Which of the 12 crystals that contain zirconium has an elastic constant C33 within 20.00 GPa of 598.96 GPa? I calculated the candidates in turn with PBEsol, using the unnamed plane-wave code.

The mean nearest-neighbour distance of each candidate is known from earlier calculations and is listed below.

| candidate | structure | mean nearest-neighbour distance (Å) |
|---|---|---|
| Zr2HfC2N | P3m1 | 2.2849 |
| ZrCo6Si6 | P6/mmm | 2.3502 |
| ZrHf3N4 | I4/mmm | 2.2458 |
| ZrRu2Si2 | I4/mmm | 2.4840 |
| ZrZn4Sb2As2 | P4/mmm | 2.6494 |
| ZrVSiC | P4/mmm | 2.3361 |
| Ba3Zr2HfO9 | P-3m1 | 2.2566 |
| ZrN | rock salt | 2.2762 |
| ZrMoN2 | P312 | 2.2022 |
| ZrNb2CN2 | P3m1 | 2.2143 |
| ZrHfSiC | P4/mmm | 2.4960 |
| ZrNbSi2 | R-3m | 2.5852 |

The choice of the next candidate is guided by earlier results for crystals that contain zirconium, in which a larger mean nearest-neighbour distance mostly coincided with a lower elastic constant C33.

Starting with ZrCo6Si6, the result is 516.91 GPa.

That is too low, so the next candidate should have a smaller mean nearest-neighbour distance: Zr2HfC2N, at 2.2849 Å. It gave 478.45 GPa.

The rule of thumb failed for Zr2HfC2N, whose result lies further from the target. Clearly the mean nearest-neighbour distance is not the only influence. Since the result is below the target, I chose a crystal with a smaller mean nearest-neighbour distance, namely ZrMoN2 (2.2022 Å), which gave 719.38 GPa.

Draw a straight line through the last two points. It reaches the target at a mean nearest-neighbour distance of roughly 2.2435 Å. ZrHf3N4, at 2.2458 Å, is the closest match left. It gives 617.43 GPa.

This crystal is accordingly the one that was being looked for, and no further candidates need to be examined.